The question is which of 10 crystals that contain selenium has an effective electron mass of 0.428 mₑ, within 0.005 mₑ. We calculate the effective electron mass with PBE+D3(BJ) in GPAW, one candidate at a time. We did not relax the structures with the same method. They had been relaxed with PBEsol before these calculations. Earlier calculations already give the band gap for every candidate. These values are collected here.

| candidate | band gap (eV) |
|---|---|
| Zn3CdTe3Se (P3m1) | 0.3 |
| Zn2Cd2TeSe3 (P3m1) | 0.6 |
| Ga2CdSe4 (I-4) | 1.5 |
| Li8SeS3 (Pm-3m) | 4.0 |
| Mg6Cd2Se3S5 (P3m1) | 1.4 |
| MgZn2CdSe4 (P3m1) | 1.0 |
| Zn2TeSe (P3m1) | 0.6 |
| Zn3Se2S (P3m1) | 1.4 |
| Ga2HgSe4 (I-4) | 1.1 |
| ZnGa2Se4 (I-4) | 1.6 |

We let earlier results guide the search. For crystals that contain selenium, those with a larger band gap have mostly shown a larger effective electron mass.

For the first candidate, Mg6Cd2Se3S5, the result is 0.214 mₑ.

The result is below the target, which points to a crystal with a larger band gap. Next is Li8SeS3 (4.0 eV), giving 0.425 mₑ.

With this value inside the tolerance, the search is complete and this crystal is the answer.